For MoN (NiAs type), we look for the shear strain between [11-20] and [0001] at which the mean nearest-neighbour distance comes to 2.14 Å, allowing a deviation of 0.01 Å. Each run uses PBEsol in VASP. Calculations are available only at the following settings: 0, +2.25, +4.5 and +6.75 %.

Starting at 0 %, the calculation yields 2.16 Å. Our first choice was an extreme setting, and it produced a value that is too high. Only one side of the range is left to search. Running +4.5 % gives 2.12 Å. From a linear estimate based on the last two results, the target lies near +2.2 %. At +2.25 %, the closest setting, the result is 2.14 Å. Since this result is within the tolerance of the target, no further run is needed.

All of the runs discussed in the steps above are summarised in the table that follows, in the order they were made.

```
strain (%)  mean nearest-neighbour distance (Å)
0                                          2.16
4.5                                        2.12
2.25                                       2.14
```